### Share of P replaced by As needed for a target lattice parameter a in Al3GaB2P6 (Cm)

Target: a lattice parameter a of 14.244 Å for Al3GaB2P6 (Cm), within 0.030 Å. Setting varied: share of P replaced by As. Method: PBE in VASP 6.6.1. Values are available at 0, 16.7, 66.7, 83.3 and 100 %. Other settings have no entries.

First run: at 0 %, 13.714 Å.

At the end setting of the first run, the value was too low. So the search can only move one way. 16.7 % comes next, with a result of 13.814 Å.

A straight line through the last two runs reaches the target at about 89 %. The nearest available setting is 83.3 %. It gives 14.249 Å.

This is within the tolerance. The search ends here.